To find a crystal with a maximum zone-centre phonon frequency without LO shift of 311 cm⁻¹ (tolerance 20 cm⁻¹) among 11 crystals of space group P6_3/mmc, we calculated candidates individually with PET-OMat-S in UPET. As a starting point, the following table gives the bulk modulus of each candidate from earlier calculations.

```
candidate  bulk modulus (GPa)
RuWN2                  284.30
Co2Mo                  197.92
Ti2GaFe3               161.01
HfCu3                  129.32
Al                      76.87
ScIn3C3                106.44
LaGaAu                  66.06
CrMoN2                 344.97
TiCoSn                 130.05
Ti2SnB                 115.48
NbMoN2                 332.20
```

The choice of the next candidate was based on earlier results for crystals of space group P6_3/mmc, in which a higher bulk modulus mostly accompanies a higher maximum zone-centre phonon frequency without LO shift.

For Ti2SnB, the first candidate, the calculated maximum zone-centre phonon frequency without LO shift is 591 cm⁻¹. Next, LaGaAu was chosen for its lower bulk modulus of 66.06 GPa, since the previous value was too high. It yields 163 cm⁻¹. From the last two results, a straight line meets the target at a bulk modulus of roughly 83.15 GPa. Among those left, Al is nearest with 76.87 GPa, and its result is 302 cm⁻¹. Since its value matches the target of 311 cm⁻¹ within the tolerance, this crystal is the one that was looked for.